For BeO (P4_2/mnm), we search for the thickness of a film with (101) faces that gives a mean nearest-neighbour distance of 1.570 Å within 0.003 Å, using HSE06 in the unnamed code. The data set contains runs at 4.6, 7, 9.3 and 11.6 Å only.

Starting at 7 Å, the calculation gives 1.542 Å. Since the value is too low and one run gives no direction, the next run goes to 4.6 Å. It returns 1.515 Å. The last step goes the wrong way, so the next run moves to the other side, at 11.6 Å. It gives 1.569 Å. This lies within the tolerance, so the search stops.

This table collects the runs described so far and keeps their order of execution.

```
thickness (Å)  mean nearest-neighbour distance (Å)
7                                            1.542
4.6                                          1.515
11.6                                         1.569
```